**Films that contain strontium screened for a wanted surface energy**

Among 12 films that contain strontium, we looked for a surface energy of 0.33 J/m², within 0.05 J/m². The surface energy was computed with PBEsol in Quantum ESPRESSO 7.5 for one candidate at a time. Earlier calculations provide the mean nearest-neighbour distance for all candidates. The table lists them.

```json
[
  {"candidate": "Rb5Sr2Bi3(100)", "crystal structure": "I4/mmm", "film": "5.9 Å", "mean nearest-neighbour distance (Å)": 3.53},
  {"candidate": "SrFe2O3(100)", "crystal structure": "Cmmm", "film": "3.8 Å", "mean nearest-neighbour distance (Å)": 1.99},
  {"candidate": "CsSrBr3(100)", "crystal structure": "Pnma", "film": "8.4 Å", "mean nearest-neighbour distance (Å)": 3.03},
  {"candidate": "SrCaPBr(110)", "crystal structure": "P4/mmm", "film": "9.2 Å", "mean nearest-neighbour distance (Å)": 2.92},
  {"candidate": "SrZrO3(001)", "crystal structure": "Pnma", "film": "8.6 Å", "mean nearest-neighbour distance (Å)": 2.11},
  {"candidate": "SrSb2O6(10-11)", "crystal structure": "P-31m", "film": "10.5 Å", "mean nearest-neighbour distance (Å)": 2.03},
  {"candidate": "SrVN2(010)", "crystal structure": "P2_1/c", "film": "11.0 Å", "mean nearest-neighbour distance (Å)": 1.96},
  {"candidate": "SrCa3O4(11-20)", "crystal structure": "R-3m", "film": "5.2 Å", "mean nearest-neighbour distance (Å)": 2.34},
  {"candidate": "Sr2PdO3(001)", "crystal structure": "Immm", "film": "12.7 Å", "mean nearest-neighbour distance (Å)": 2.17},
  {"candidate": "SrCaNi4As4(010)", "crystal structure": "C2/m", "film": "4.1 Å", "mean nearest-neighbour distance (Å)": 2.39},
  {"candidate": "SrSiN2(010)", "crystal structure": "P2_1/c", "film": "10.9 Å", "mean nearest-neighbour distance (Å)": 1.91},
  {"candidate": "SrCo2P2(101)", "crystal structure": "I4/mmm", "film": "7.1 Å", "mean nearest-neighbour distance (Å)": 2.32}
]
```

The choice of candidates followed a trend from earlier results for films that contain strontium. In these, the surface energy mostly falls as the mean nearest-neighbour distance rises.

1. The first candidate is SrFe2O3(100). Its surface energy is 0.93 J/m².
2. The value is too high. The next candidate, SrCaNi4As4(010), has a larger mean nearest-neighbour distance of 2.39 Å and gives 0.93 J/m².
3. The result exceeds the target. CsSrBr3(100), with its larger mean nearest-neighbour distance of 3.03 Å, gives 0.21 J/m².
4. A linear estimate places the target near a mean nearest-neighbour distance of 2.92 Å. The closest remaining candidate is SrCaPBr(110), with 2.92 Å, which gives 0.34 J/m².

This is the crystal that was sought.